**Volume per atom across a set of crystals of three elements**

This section looks for a volume per atom of 15.2 Å³, to within 0.2 Å³, among 10 crystals of three elements. The volume per atom of each candidate is computed separately with SevenNet-l3i5 in SevenNet 0.13.0. Each candidate's mean atomic mass is known beforehand and is given here.

<table>
<tr><th>candidate</th><th>structure</th><th>mean atomic mass (u)</th></tr>
<tr><td>Ru2BSb</td><td>P2_1</td><td>83.7</td></tr>
<tr><td>HfV3O8</td><td>Pm</td><td>38.3</td></tr>
<tr><td>CoPt3Si4</td><td>Pm</td><td>94.6</td></tr>
<tr><td>Cr2AlB2</td><td>Cmmm</td><td>30.5</td></tr>
<tr><td>ZrNiP2</td><td>P4/nmm</td><td>53.0</td></tr>
<tr><td>AlIn5N6</td><td>Cm</td><td>57.1</td></tr>
<tr><td>HfGeO4</td><td>R-3m</td><td>52.5</td></tr>
<tr><td>KMgF3</td><td>cubic perovskite</td><td>24.1</td></tr>
<tr><td>AlBN2</td><td>Pmn2_1</td><td>16.5</td></tr>
<tr><td>TlFeCo2</td><td>Heusler</td><td>94.5</td></tr>
</table>

The choice is guided by earlier results for crystals of three elements, in which a higher mean atomic mass mostly coincides with a larger volume per atom.

We start with Cr2AlB2, which gives 9.5 Å³. The result falls short of the target. The next candidate therefore has a higher mean atomic mass: Ru2BSb (83.7 u), which gives 15.3 Å³. The crystal matches the target value 15.2 Å³ within the tolerance, which ends the search.